## Tuning the mean nearest-neighbour distance of TiAl2Co2 (I4mm) by strain along [100] under uniaxial stress

This search looks for the strain along [100] under uniaxial stress at which TiAl2Co2 (I4mm) has a mean nearest-neighbour distance of 2.461 Å, within 0.001 Å. Each run uses PBEsol in VASP. Runs are available only at -2, -1, 0, +1 and +2 %.

Run one is at +1 % and gives 2.467 Å. The last result was too high. The next setting was chosen on the side indicated by a known effect. That effect is that stretching a crystal usually moves its atoms apart. With 0 %, the value is 2.464 Å.

A straight line through the last two runs reaches the target at about -1.0 %. The nearest available setting is -1 %. It gives 2.461 Å. The target of 2.461 Å is reached within the tolerance. The search ends here after three runs.

Below is a table of all runs from this description, listed in order of execution.

| strain (%) | mean nearest-neighbour distance (Å) |
|---|---|
| 1 | 2.467 |
| 0 | 2.464 |
| -1 | 2.461 |